Our question is this: which biaxial strain in the (10-10) plane brings the minimum direct gap of Si3N4 (P6_3/m) to 4.253 eV, to within 0.010 eV? To find out, we run calculations with PBEsol in GPAW 26.7.0. One practical point before we go on: calculations can be done only at -0.5, 0, +0.5 and +1 %.

The first run, at 0 %, gives 4.354 eV. We are above the target, and one run is not enough to know the direction. So the next run is at +1 %, and it gives 4.218 eV. The target is somewhere between the results at 0 % and +1 %. A run at +0.5 %, between them, gives 4.286 eV. So the search ends without a match. The target, 4.253 eV, lies between the results of the neighbouring settings +0.5 % and +1 %, and neither is close enough. Of the two, +0.5 % comes closest with 4.286 eV. If we join the two results with a straight line, it crosses the target at about +0.74 %.

For an overview, the following table collects all the runs in the order they were carried out.

```
strain (%),minimum direct gap (eV)
0,4.354
1,4.218
0.5,4.286
```